To determine the share of Nb replaced by Ta at which NbN (I4_1md) attains a band gap of 0.75 eV, within 0.01 eV, a series of r2SCAN calculations was carried out in GPAW. Only the settings 0, 25, 50, 75 and 100 % can be examined, as the runs are restricted to these values.

The value obtained at 0 %, the starting point, is 0.50 eV.

With the first run placed at one end of the range of settings and its result too low, the remaining candidates all lay on one side, and the following run, at 50 %, gave 0.64 eV.

A straight line through the last two results reaches the target at about 89 %. The nearest available setting is 100 %, which gives 0.74 eV.

This is close enough to the target of 0.75 eV, and the search ended after three runs.